**Searching crystals of four elements for a chosen net spin moment per atom**

Which of 17 crystals of four elements has a net spin moment per atom of 1.5 μB, to within 0.1 μB? We calculate the net spin moment per atom for one candidate at a time, using RPBE in VASP. Note for beginners: the structures were not relaxed with the same method. That step was done beforehand with PBE. Earlier calculations provide the following values of the density of states near the Fermi level for the candidates.

```
candidate    structure  DOS within 0.2 eV of the Fermi level (states/eV per atom)
Ga2Fe3Mo3C2      P-4m2                                                       0.81
Cr3Ga2Fe3C2      P-4m2                                                       0.77
Sr2ZrRuO6         C2/m                                                       0.28
SrCaRu2O6        I-42m                                                       0.44
MnFeCo2Ni4       P-4m2                                                       0.91
HfCoNiSi2        I-4m2                                                       0.56
HfFe5Ge2Sn2         Cm                                                       0.68
Ba2TiTaO6       P4/mmm                                                       0.25
FeCu2SnS4        I-42m                                                       0.29
SrCaCo2O4       I4/mmm                                                       0.71
NaLaRu2O6        I-42m                                                       0.52
Ba2TaRuO6        Fm-3m                                                       0.36
Zr2VRu3Si3        Amm2                                                       0.62
MnFe5Ge2Sn2         Cm                                                       0.54
MnCrTl2Cl6      P4/mmm                                                       0.09
Nb3Ga2Fe3C2      P-4m2                                                       0.70
MnFeNi4Pt2        C2/m                                                       0.71
```

For crystals of four elements, earlier results suggest that the net spin moment per atom is mostly larger where the density of states near the Fermi level is higher. This is our guide in choosing the next candidate. We start with Sr2ZrRuO6, whose net spin moment per atom comes out as 0.2 μB. That is too low, so we pick a crystal with a higher density of states near the Fermi level: MnFeCo2Ni4, whose density of states near the Fermi level is 0.91 states/eV per atom. It gives 1.5 μB. The result is near enough to 1.5 μB, and this crystal is the one we wanted.